We determine the pressure at which the mean nearest-neighbour distance of GeSb2Te3Se (Imm2) reaches 2.768 Å to within 0.001 Å, using r2SCAN calculations in GPAW. The settings considered here are limited to 0, 1, 2 and 3 GPa.

At 1 GPa, the first run returns 2.763 Å.

The present value is too low. Because pressure usually brings the atoms closer together, the appropriate next setting is 0 GPa, and this yields 2.768 Å. This value meets the target within the tolerance, and no further calculations are required.